At what share of Si replaced by Hf does the lattice parameter c of Si3SnO8 (C2/m) reach 4.3936 Å, to within 0.0200 Å? This is answered with a series of PBE calculations in Quantum ESPRESSO. Runs are possible at 0, 33.3, 66.7 and 100 % and at no other setting.

A first calculation at 33.3 % returns 4.5879 Å. The result exceeds the target. To establish the direction, a further run is made at 0 %, returning 4.3920 Å. As this falls within the tolerance, the search is complete after two runs.